Screening of crystals of space group I-4 for a target effective hole mass

Among 8 crystals of space group I-4, one with an effective hole mass of 0.33 mₑ, within 0.01 mₑ, is to be found. Candidates are calculated one at a time with LDA in CP2K 2026.2.

Values of band gap from earlier calculations are given for each candidate in the table below.

| candidate | band gap (eV) |
|---|---|
| Si4SnC5 | 1.6 |
| AlGaAg2Te4 | 0.7 |
| Si4GeC5 | 1.5 |
| Si4PbC5 | 1.8 |
| MgZnSiGeP4 | 1.3 |
| CaMgAlAgS4 | 2.1 |
| MgZnGaAgS4 | 1.6 |
| AlGaAg2S4 | 1.3 |

Among crystals of space group I-4, a larger band gap has mostly gone with a larger effective hole mass in earlier results. The choice is guided by this.

First candidate: AlGaAg2Te4. Result: 0.16 mₑ.

The value lies below the target. A larger band gap is therefore sought, and MgZnSiGeP4, at 1.3 eV, gives 0.33 mₑ.

This crystal meets the target. The search was completed in two runs.